Using PW91+U in VASP, the biaxial strain in the (001) plane was adjusted from run to run to bring the effective hole mass of Li4ZrTiSi2O10 (P4mm) to 1.52 mₑ, within 0.01 mₑ. Structures were taken as relaxed with PBEsol prior to the calculations reported here. The available settings are limited to -2.4, -1.2, 0, +1.2 and +2.4 %.

Starting at 0 %, the value obtained is 1.56 mₑ. As the result exceeds the target and one run cannot indicate the way to go, a further calculation is done at -1.2 %, with a result of 1.59 mₑ. Drawing a straight line through the last two results puts the target near +1.6 %. At +1.2 %, the nearest setting available, the value is 1.54 mₑ. From a linear estimate the target should lie at roughly +2.2 %. The run is made at +2.4 %, the closest available setting, and returns 1.52 mₑ. The result falls within the tolerance, which completes the search.